At which strain along [0001] under uniaxial stress does SrNbSbS6 (P312) attain a density of 3.82 g/cm³ within 0.01 g/cm³? I address this question with LDA in the unnamed code. Only the settings -3, -1.5, 0, +1.5 and +3 % could be computed, so the answer has to be chosen from among them.

I start at 0 % and obtain 3.79 g/cm³. At this point my result was too low. It is known that stretching a crystal usually lowers its density, so the next setting I chose was −3 %, and it yielded 3.86 g/cm³.

Following a straight line through the last two runs, the target should lie near −1.3 %. The nearest available setting, −1.5 %, gives 3.83 g/cm³. This matches the target of 3.82 g/cm³ within the tolerance, so I stopped the search after three runs.

The runs are summarized below in the order in which they were made.

| strain (%) | density (g/cm³) |
|---|---|
| 0 | 3.79 |
| −3 | 3.86 |
| −1.5 | 3.83 |